Among 14 crystals that contain germanium, a crystal with a formation energy of −2.34 eV/atom (tolerance 0.10 eV/atom) was sought. Each candidate was calculated in turn with PBEsol in Quantum ESPRESSO 7.5.

The table below gives the known mean atomic mass for every candidate.

```
candidate          mean atomic mass (u)
Ti2Ni2SiGe (R3m)                   52.3
SiGeSn2O8 (Immm)                   38.8
VGe2Sb (R3m)                       79.5
GePbO4 (Pmn2_1)                    57.3
GePb4TeSe4 (R3m)                  134.5
Ti2GeSnO8 (P-1)                    34.6
Si5Ge9 (R3m)                       56.7
HfSi4GeN8 (F-43m)                  34.0
Ge2SnO6 (C2)                       40.0
FeNiGe2 (Pmn2_1)                   64.9
Ba3Ge2B6O16 (P-1)                  32.5
GeSnSeS3 (P1)                      61.1
Ni2PdPtSi3Ge (Pm)                  72.0
Ge4TeSeS2 (Cm)                     70.2
```

The choice was guided by earlier results for crystals that contain germanium, among which a higher mean atomic mass mostly went with a higher formation energy.

Run one was done for GePb4TeSe4 and gave −0.44 eV/atom.

Too high. The next candidate, VGe2Sb, had a lower mean atomic mass (79.5 u) and gave 0.17 eV/atom.

For VGe2Sb, the value went the wrong way despite the mean atomic mass. Other factors evidently played a part, and the search went on. With the result too high, the search moved to a lower mean atomic mass: Ba3Ge2B6O16 (32.5 u), which gave −2.56 eV/atom.

Drawing a straight line through the last two points gave a mean atomic mass of about 36.3 u. Ti2GeSnO8, with 34.6 u, was nearest among those left and yielded −2.38 eV/atom.

This crystal matched the requirement, and the search ended after four runs.